### Finding a crystal with a given electron affinity among films that contain tin

Calculations with PBEsol, run in GPAW, are used here to find which of 10 films that contain tin has an electron affinity of 4.154 eV, within a tolerance of 0.100 eV, testing one candidate at a time. Earlier calculations already provide the mean nearest-neighbour distance of each candidate, as listed below.

```
candidate         crystal structure                    film  mean nearest-neighbour distance (Å)
Ge2SnTe2Se(010)                  Cm                   6.3 Å                                2.675
GeSnO4(010)                    Cmmm                  13.1 Å                                1.936
Cu2SnS3(010)                     Cc                  17.2 Å                                2.287
Ge2SnO6(001)                   C2/c                  10.6 Å                                1.823
Mg2Sn(111)             antifluorite                  11.7 Å                                2.865
SnSiO4(100)                     I-4                  10.5 Å                                1.701
Sn2Pb3S5(010)                  C2/m                   5.8 Å                                2.603
KSnAs(10-10)                 P6_3mc                   7.1 Å                                2.843
SnO2(110)                    rutile                  13.5 Å                                2.027
LiZnSnAs2(11-20)                  –  8 Å, Zn at the surface                                2.527
```

Previous results for films that contain tin point to a pattern. Those with a larger mean nearest-neighbour distance tend to have a smaller electron affinity, and this pattern steers the search.

1. The first candidate is Cu2SnS3(010), whose electron affinity comes out at 4.913 eV.
2. Too high, so we move to a larger mean nearest-neighbour distance. The choice is Sn2Pb3S5(010), whose mean nearest-neighbour distance is 2.603 Å, and its result is 3.003 eV.
3. Following a straight line through the latest pair of results gives a mean nearest-neighbour distance of about 2.413 Å. At 2.527 Å, LiZnSnAs2(11-20) is the closest candidate left, and it gives 4.443 eV.

That is where the search ends without a match. Judging by the results so far and the rule that guided the search, the crystal we are after should have a mean nearest-neighbour distance between 2.527 Å and 2.603 Å, yet none of the candidates not yet tried falls in that range. The closest result, 4.443 eV, came from LiZnSnAs2(11-20).